Finding a target density of states near the Fermi level among crystals of space group P2/m

It is to be determined which of 11 crystals of space group P2/m reaches a density of states near the Fermi level of 0.932 states/eV per atom, with a tolerance of 0.020 states/eV per atom. The calculations are run one candidate at a time in the unnamed code, with r2SCAN. The crystal structures had been relaxed with PBEsol before these calculations. Already available for all candidates is the mean atomic mass, as listed below.

```
candidate,mean atomic mass (u)
ErNbMo2,113.0
Co3Ni4Pd,64.7
CrMoSe2C2,55.0
Co3Ni4Pt,75.8
CrMoTe2C2,71.2
Cr3RuAs4,69.6
Cr3FeAs4,63.9
ZrNb2Re,115.8
MnFe5,55.7
Nb2VRe,105.7
Cr3MoAs4,69.0
```

Among crystals of space group P2/m, a higher mean atomic mass has mostly been found together with a higher density of states near the Fermi level in earlier results. The choice of the next candidate was guided by this.

1. Nb2VRe is calculated first, and its density of states near the Fermi level comes out as 0.741 states/eV per atom.
2. Since the value is too low, a higher mean atomic mass is looked for. ZrNb2Re (115.8 u) is chosen and gives 0.932 states/eV per atom.

Since the result lies within the tolerance of the target, the search among the crystals is ended here, after two runs.